Finding a crystal with a wanted minimum direct gap among crystals of space group P6_3/mmc

Which of these 13 crystals of space group P6_3/mmc reaches a minimum direct gap of 1.3 eV, to within 0.2 eV? To find out, we run PBEsol calculations in the unnamed plane-wave code, one crystal after another. From earlier calculations, the shortest interatomic distance of every candidate is already known:

\begin{tabular}{lr}
\hline
candidate & shortest distance (Å) \\
\hline
GaS & 2.31 \\
BaF2 & 2.52 \\
CuScO2 & 1.81 \\
WSe2 & 2.51 \\
Al3BC & 2.00 \\
MoS2 & 2.38 \\
K3Sb & 3.47 \\
Li2O2 & 1.52 \\
MoTe2 & 2.69 \\
PbS & 2.86 \\
LuAlO3 & 1.83 \\
Be3N2 & 1.64 \\
CoAgO2 & 1.90 \\
\hline
\end{tabular}

Previous results for crystals of space group P6_3/mmc show minimum direct gap mostly decreasing as shortest interatomic distance increases, so the candidates are chosen with that in mind.

For K3Sb, the first candidate, we get 0.5 eV.

That is too low, so we move to a crystal with a smaller shortest interatomic distance: PbS, at 2.86 Å. It gives 1.3 eV.

This crystal meets the target within the tolerance. The search took two runs in total.